Sought here is the strain along [010] under uniaxial stress that gives ZnAl6SnN8 (Pm) a band gap of 2.170 eV within 0.010 eV. The values come from PBE in GPAW. Runs are possible only at -4.5, -3, -1.5 and 0 %.

With 0 % as the starting point, the value is 2.244 eV.

Starting from an extreme setting gave a value that was too high. That leaves settings on one side only, and -1.5 % comes next, with a result of 2.177 eV. The target of 2.170 eV is met within the tolerance, and the search is complete after two runs.